**Finding the biaxial strain in the (0001) plane at which WMoTeS3 (P3m1) reaches a target volume per atom**

We determine at what biaxial strain in the (0001) plane the volume per atom of WMoTeS3 (P3m1) comes to 19.19 Å³ within a tolerance of 0.06 Å³. The calculations are carried out with MACE-MPA-0+D3(BJ) in MACE 0.3.16. Runs are available at -0.8, 0, +0.8 and +1.6 % and at no other setting.

The first run, at 0 %, gives 19.09 Å³. As the current result is too low and stretching a crystal usually gives it more volume, the search continues on the side this indicates, with +1.6 %. That run gives 19.63 Å³. Since the results at 0 % and +1.6 % bracket the target, we continue at +0.8 %, which lies between them, and obtain 19.37 Å³. Between the neighbouring settings 0 % and +0.8 % the result passes the target of 19.19 Å³, but neither lies within the tolerance, so no setting is found. The nearest is 0 %, which gives 19.09 Å³. A linear interpolation between the two results reaches the target at roughly +0.29 %.

The runs described above are listed in the table below in the order in which they were carried out.

| strain (%) | volume per atom (Å³) |
|---|---|
| 0 | 19.09 |
| 1.6 | 19.63 |
| 0.8 | 19.37 |